## Which share of O replaced by C gives IrO2 (rutile) the wanted lattice parameter a

Calculations with HSE06 in the unnamed plane-wave code serve to determine the share of O replaced by C at which IrO2 (rutile) reaches a lattice parameter a of 4.515 Å, within 0.002 Å. The accessible settings are limited to 0, 3.12, 6.25 and 12.5 %, and no intermediate values can be run.

The search starts at 3.12 %, which gives 4.479 Å.
Too low so far. With only one run the direction is unknown, so 6.25 % is tried next and gives 4.489 Å.
Next, a linear estimate through the last two runs gives about 14.4 %, so the run is made at 12.5 %, the nearest available. It gives 4.514 Å.
The search is complete, since this value is within the tolerance.